**Finding the thickness of a film with (001) faces at which SrCO3 (Pnma) reaches a chosen mean nearest-neighbour distance**

The question is at which thickness of a film with (001) faces the mean nearest-neighbour distance of SrCO3 (Pnma) reaches 1.5395 Å, to within 0.0007 Å. We answer it by calculation with PBEsol in VASP. It is worth stating the constraint explicitly: the only settings available for runs are 4.2, 8.4, 12.6 and 16.8 Å.

At 4.2 Å, the starting point, the result is 1.5265 Å.

The first run used a setting at one end of the available range, and its value came out too low. Only settings on one side remain, so the next run uses 8.4 Å. It gives 1.5328 Å.

Since the change went the right way but not far enough, the next run is at 16.8 Å. It gives 1.5395 Å.

The result is close enough to the target of 1.5395 Å, and no further runs are needed.